For Fe2Co2Ni (R3m), the biaxial strain in the (0001) plane is sought at which the volume per atom equals 10.694 Å³ within 0.030 Å³. All runs use MEAM in LAMMPS. Calculations are available only at the following settings: -4.5, -3, -1.5 and 0 %.

The search begins at 0 %, with a result of 11.339 Å³. So far the result is too high, and stretching a crystal usually gives it more volume. The search therefore moves to -3 %, which gives 10.924 Å³.

The last two runs, joined by a straight line, point to roughly -4.7 %. -4.5 % is the closest setting available and yields 10.713 Å³. Here the result is close enough to 10.694 Å³ to fall within the tolerance, which ends the search.